**On the share of Br replaced by Cl required for a given lattice parameter c of Zn2CdHgP2Br2 (Pmm2)**

This section seeks the share of Br replaced by Cl that brings the lattice parameter c of Zn2CdHgP2Br2 (Pmm2) to 5.587 Å within 0.020 Å, using a series of PET-OMAD-S calculations in UPET. The set of settings at which calculations were possible is limited to 0, 25, 50, 75 and 100 %.

A first run is made at 75 %, giving 5.630 Å. This value is too high. Since a single run does not indicate in which direction to proceed, a second calculation is made at 25 %, which yields 5.774 Å. Drawing a straight line through the two most recent results suggests about 90 %. The run is therefore made at 100 %, the nearest available setting, and yields 5.539 Å. The search ends without a suitable setting. Although 5.587 Å lies between the results for 75 % and 100 %, which are adjacent among the available settings, both fall outside the tolerance. Of these, 75 % comes closest, giving 5.630 Å, and a straight line between the two results would reach the target near 87 %.